Calculations with r2SCAN+rVV10 in VASP 6.6.1 determine the density of 12 crystals that contain scandium, one at a time, until one comes to 3.85 g/cm³, within 0.09 g/cm³.

The candidates and their known mean atomic masses are:

```json
[
  {"candidate": "Sc2TeSe2 (R3m)", "mean atomic mass (u)": 75.09},
  {"candidate": "ScInN2 (R3m)", "mean atomic mass (u)": 46.95},
  {"candidate": "ScSe (NiAs type)", "mean atomic mass (u)": 61.96},
  {"candidate": "YScN2 (R3m)", "mean atomic mass (u)": 40.47},
  {"candidate": "Y6ScInN8 (P2/m)", "mean atomic mass (u)": 50.33},
  {"candidate": "ScAl4GaN6 (P3m1)", "mean atomic mass (u)": 25.55},
  {"candidate": "Sc5GaN6 (P-62m)", "mean atomic mass (u)": 31.55},
  {"candidate": "ScN (P6_3/mmc)", "mean atomic mass (u)": 29.48},
  {"candidate": "Y6ScGaN8 (P2/m)", "mean atomic mass (u)": 47.51},
  {"candidate": "Sc2Ge2S5 (P-3m1)", "mean atomic mass (u)": 43.94},
  {"candidate": "ScInGe2Te5 (P3m1)", "mean atomic mass (u)": 104.78},
  {"candidate": "ScCd (CsCl type)", "mean atomic mass (u)": 78.68}
]
```

Earlier data on crystals that contain scandium show that the density is mostly higher where the mean atomic mass is higher. This holds for crystals that contain scandium and directs the search. A first calculation for Y6ScInN8 yields 6.00 g/cm³. The result exceeds the target. ScAl4GaN6, whose mean atomic mass is lower at 25.55 u, follows and gives 3.80 g/cm³. This is the crystal sought. The search took two runs.